To establish the strain along [010] under uniaxial stress that gives ZrHfSiO6 (P2) a minimum direct gap of 4.86 eV, within 0.01 eV, a series of PBEsol calculations is run in GPAW. Calculations are available only at 0, +1.5, +3 and +4.5 %.

Starting at 0 %, the calculation gives 4.90 eV. A value that is too high at the very edge of the range leaves only one direction open. Accordingly, +1.5 % is tried next, with a result of 4.86 eV. The result meets the target of 4.86 eV within the tolerance, so the search stops after two runs.